This search looks for the biaxial strain in the (11-20) plane at which the density of SiC (P3m1) equals 3.19 g/cm³, with a tolerance of 0.02 g/cm³. The calculations are done with r2SCAN+D3(BJ)-ATM in the unnamed plane-wave code. Only the settings -1.5, 0, +1.5 and +3 % can be computed.

Starting at 0 %, the calculation returns 3.25 g/cm³. The current result is too high, and stretching a crystal usually lowers its density. This points to +3 % as the next setting. The run there gives 3.08 g/cm³. By a linear estimate from the two most recent runs, the target lies at about +1.1 %. At +1.5 %, the nearest available setting, the result is 3.16 g/cm³. The results for 0 % and +1.5 %, two neighbouring settings, enclose the target of 3.19 g/cm³, yet neither is within the tolerance. No setting is found. The best available is +1.5 %, with 3.16 g/cm³. Linear interpolation between the two suggests about +1.0 %.

The following table summarises each run in turn, from first to last.

```
strain (%)  density (g/cm³)
0                      3.25
3                      3.08
1.5                    3.16
```